For CsNaPb2Br6 (P4/mmm), the volume per atom depends on the pressure. The search seeks a volume per atom of 37.852 Å³, within 0.200 Å³. The calculations use UPET with PET-MAD-S 1.6. Runs can be made at 0, 1, 2 and 3 GPa only.

A first calculation at 0 GPa yields 41.213 Å³. The last result was too high. In general, pressure lowers the volume per atom. This led to 1 GPa as the next setting, with a result of 39.370 Å³. The last two runs define a straight line. It meets the target at about 1.8 GPa. The next run is at 2 GPa, the nearest setting. The result is 37.850 Å³. The value is within the tolerance of the target, so the search stopped.